Which of 13 crystals that contain cobalt has a density of 9.35 g/cm³, within 0.20 g/cm³? The density is calculated with PBEsol in Quantum ESPRESSO, one candidate at a time. Already known for all candidates is the mean atomic mass, listed below.

| candidate | mean atomic mass (u) |
|---|---|
| Ti2CoPt (P4/mmm) | 87 |
| BeCo (CsCl type) | 34 |
| LaCoAsO (P4/nmm) | 72 |
| MnFe3CoPd3 (P-4m2) | 75 |
| FeCo3Ni3Pt (P-4m2) | 75 |
| Co2Ge (P6_3/mmc) | 63 |
| CoCu3 (R-3m) | 62 |
| CoCuAg2 (P4mm) | 85 |
| CoIrRuW (Pmmm) | 134 |
| Co4Ir (I4/mmm) | 86 |
| CoNiRuSi6 (I4mm) | 43 |
| Al4CoNiRu2 (R-3m) | 53 |
| Mn2FeCo (Immm) | 56 |

For crystals that contain cobalt, earlier data suggest the mean atomic mass and the density mostly rise together: a higher mean atomic mass usually means a higher density. This steers the search.

We start with Mn2FeCo. Its density comes out at 8.67 g/cm³.

Below target. Next is CoCu3, chosen for its higher mean atomic mass (62 u), and it gives 9.38 g/cm³.

That is a match, which ends the search after two runs.